**Locating a desired value of maximum zone-centre phonon frequency without LO shift among crystals that contain gallium**

Which of 11 crystals that contain gallium comes to a maximum zone-centre phonon frequency without LO shift of 136.39 cm⁻¹, within 20.00 cm⁻¹, was determined through successive CHGNet 0.3.0 calculations in the chgnet package, one candidate per run. The candidates and their mean nearest-neighbour distance, as known from earlier calculations, are set out below.

```
candidate           mean nearest-neighbour distance (Å)
GaInAs2 (P-4m2)                                   2.552
AlGaSbAs (P3m1)                                   2.546
Ga4As3P (Pmm2)                                    2.422
ScAl2GaO6 (R3)                                    1.915
Ga2S3 (R-3c)                                      2.313
CaGa2P2 (P6_3/mmc)                                2.528
Ga3Pt2 (P-3m1)                                    2.579
GaInSb2 (R3m)                                     2.737
Ga2AsP (P3m1)                                     2.408
GaInSb2 (P-4m2)                                   2.750
MgGaInO4 (R3m)                                    2.015
```

Among crystals that contain gallium, a larger mean nearest-neighbour distance has in earlier results mostly gone with a lower maximum zone-centre phonon frequency without LO shift, which served as a guide in choosing the next candidate. For AlGaSbAs, the first crystal calculated, the maximum zone-centre phonon frequency without LO shift is 228.02 cm⁻¹. The value being too high, the search turns to GaInSb2 (R3m), which has a larger mean nearest-neighbour distance (2.737 Å). Its calculated value is 146.87 cm⁻¹. This crystal is therefore the one that was sought, and the search ended there.